Problem: find one of 13 tungsten-doped crystals with a change in volume per atom of 1.01 %, allowing 0.07 %. Calculations use EAM in LAMMPS, one candidate at a time. Earlier calculations give the following values of distance to the site's neighbours for the candidates.

```
candidate  crystal structure                                                            defect  mean distance to neighbours (Å)
TaAlCo2              Heusler                                         W-doped, cell of 32 atoms                           2.6089
Ta                       bcc                                         W-doped, cell of 32 atoms                           2.8640
TiMo3                  Pm-3n                                         W-doped, cell of 32 atoms                           2.9504
ZrAl                 WC type                                         W-doped, cell of 36 atoms                           3.0467
TaCo3             Cu3Au type                                         W-doped, cell of 32 atoms                           2.5910
FeCo               CsCl type                                         W-doped, cell of 32 atoms                           2.5117
TaCo2            cubic Laves                                         W-doped, cell of 24 atoms                           2.4931
TiTaAl6               P4/mmm  W-doped, +1% biaxial strain in the (001) plane, cell of 32 atoms                           2.8816
TiPt3             Cu3Au type                                         W-doped, cell of 32 atoms                           2.8004
FeNi3             Cu3Au type                                         W-doped, cell of 32 atoms                           2.5492
Re                       hcp                                         W-doped, cell of 36 atoms                           2.7686
PtMo3                  Pm-3n                                         W-doped, cell of 32 atoms                           2.9322
Ag                       fcc                                         W-doped, cell of 27 atoms                           2.8779
```

For tungsten-doped crystals, earlier results indicate that the change in volume per atom is mostly smaller where the distance to the site's neighbours is larger. The choice of candidates follows this trend. A first calculation, for W-doped Ta, yields a change in volume per atom of -0.45 %. The result is below target, so a smaller distance to the site's neighbours is called for. W-doped TaCo3 has 2.5910 Å and comes out at -0.11 %. This is too low, so a crystal with a smaller distance to the site's neighbours is tried next: W-doped TaCo2, whose distance to the site's neighbours is 2.4931 Å. It gives 2.82 %. Linear estimate from the last two points: a distance to the site's neighbours of about 2.5536 Å. The closest remaining candidate is W-doped FeNi3, at 2.5492 Å, which gives 1.05 %. The condition is satisfied, and the search is complete after four runs.